## Searching single layers for a crystal with the electron affinity I need

Here 11 single layers are screened for an electron affinity of 3.474 eV, with a tolerance of 0.060 eV, by calculating one candidate after the other with revTPSS in VASP. Before these calculations, all structures had been relaxed with PBEsol. Here are the values of band gap for the candidates, all from earlier calculations:

| candidate | band gap (eV) |
|---|---|
| Al4PN3 | 1.866 |
| GaSe | 2.347 |
| InSbS3 | 1.526 |
| As2Se2S | 1.697 |
| GaTe | 1.647 |
| As2Se3 | 1.554 |
| ScBiTeSe2 | 0.897 |
| AuBr | 0.409 |
| GaS | 2.573 |
| CuBr | 1.720 |
| AgBr | 1.964 |

Among single layers, earlier results indicate that a larger band gap usually goes with a smaller electron affinity. That trend is used to guide the search. GaTe was calculated first and gives an electron affinity of 3.731 eV. Being too high, this calls for a candidate with a band gap that is larger. Al4PN3, at 1.866 eV, gives 3.059 eV. The last two results, joined by a straight line, suggest a band gap of about 1.731 eV. That makes CuBr the next choice, with 1.720 eV, and it returns 3.504 eV. This crystal fits the requirement, so no further candidates need to be checked.